## Finding the right biaxial strain in the (001) plane for a chosen band gap in CsCdCl3 (cubic perovskite)

At which biaxial strain in the (001) plane does the band gap of CsCdCl3 (cubic perovskite) reach 2.91 eV, within 0.01 eV? Calculations with HSE06@PBE in GPAW 26.7.0 can answer this. A separate method, r2SCAN, was used earlier to relax the crystal structures. Runs were possible at a fixed set of settings only. These were 0, +1.5, +3 and +4.5 %.

The first run is at 0 %. It gives 2.99 eV.

The first run sat at one end of the range of settings, and its value was too high. That leaves only settings on one side. The next run uses +3 %. It gives 2.84 eV.

A linear estimate from the last two results points to about +1.6 %. We run the closest setting, +1.5 %, and get 2.91 eV.

The target is reached, and the search ends after three runs.